### Control of volume per atom in NiPt3Si3Ge (Pm) by pressure

This study identifies, by calculation, the pressure required for the volume per atom of NiPt3Si3Ge (Pm) to equal 13.952 Å³ within 0.050 Å³. All runs use PBEsol as implemented in VASP. The search is restricted to the discrete settings 0, 4, 8 and 16 GPa.

The search begins at 0 GPa, where the value is 14.505 Å³. The present value is too high. Because pressure lowers the volume per atom, the appropriate next setting is 8 GPa, and this yields 13.941 Å³. The result agrees with 13.952 Å³ to within the tolerance, so the search ends here, after two runs in total. Interpolating between the calculated points, the target of 13.952 Å³ itself would be attained at about 7.84 GPa.